I tried to identify which of 9 crystals of space group Imm2 that contain phosphorus has a minimum optical phonon frequency matching 72.5 cm⁻¹ within 2.0 cm⁻¹. For this I ran PBEsol calculations in Quantum ESPRESSO, one candidate at a time. The following table shows the bulk modulus of the candidates, as known from earlier calculations.

| candidate | bulk modulus (GPa) |
|---|---|
| B3SbAsP | 134.91 |
| Al3In2As4P | 67.97 |
| AlGa2As2P | 75.70 |
| Ga2In3As2P3 | 67.83 |
| Ga2BP3 | 104.49 |
| Al3AsP2 | 81.89 |
| AlGaInP3 | 79.40 |
| Al3SbAsP | 69.19 |
| Al2GaSbP2 | 73.17 |

For crystals of space group Imm2 that contain phosphorus, earlier results suggest that the minimum optical phonon frequency is mostly higher when the bulk modulus is higher. I used this rule to pick candidates.

I started with Ga2In3As2P3, which gave 42.5 cm⁻¹. Since the result was below the target, I moved to a higher bulk modulus and tried Al3AsP2 (81.89 GPa), which gave 106.2 cm⁻¹. Using the last two results for a linear estimate, I expected the target at a bulk modulus of about 74.45 GPa. Among the remaining crystals, AlGa2As2P with 75.70 GPa was the nearest, and its result was 72.1 cm⁻¹. This crystal matches the target of 72.5 cm⁻¹ within the tolerance, which ended my search.